### Formation energy as a selection criterion for crystals that contain iron

Among 11 crystals that contain iron, which one has a formation energy of -0.95 eV/atom, to within 0.04 eV/atom? Candidates are calculated one after the other with PBEsol in VASP 6.6.1. The table below lists the previously calculated mean nearest-neighbour distance for each of the candidates.

| candidate | structure | mean nearest-neighbour distance (Å) |
|---|---|---|
| Ta4Fe2IrOs | R-3m | 2.6834 |
| Fe3PtB4 | Pm | 1.9726 |
| MnFeCoNi5 | Pmm2 | 2.4482 |
| CrFeSb2 | P-3m1 | 2.5896 |
| V3Fe3Co2 | P-4m2 | 2.4307 |
| FeN | zinc blende | 1.8131 |
| FeRu | CsCl type | 2.5238 |
| Sr2FeSnO6 | Fm-3m | 2.0889 |
| Fe2CoNi2Pd3 | Amm2 | 2.5517 |
| Fe2CoNi | Cmcm | 2.3879 |
| Ga2FeAu | P4/mmm | 2.5473 |

For crystals that contain iron, previous results indicate that the formation energy is mostly higher where the mean nearest-neighbour distance is larger. The next candidate is chosen on this basis.

1. FeRu is taken as the first candidate. The calculated formation energy is 0.21 eV/atom.
2. The target has been exceeded, which calls for a smaller mean nearest-neighbour distance. The next candidate is Sr2FeSnO6, with 2.0889 Å, and the result is -2.15 eV/atom.
3. A straight line through the last two results places the target at a mean nearest-neighbour distance of about 2.3100 Å. Of the remaining candidates, Fe2CoNi comes closest, at 2.3879 Å, and gives 0.02 eV/atom.

After three runs, the workflow stops with no result in the required range. The selection rule, applied to the values computed so far, indicates a mean nearest-neighbour distance between 2.0889 Å and 2.3879 Å for the wanted crystal. None of the candidates not yet computed lies in this range. The value closest to it is 0.02 eV/atom, obtained for Fe2CoNi.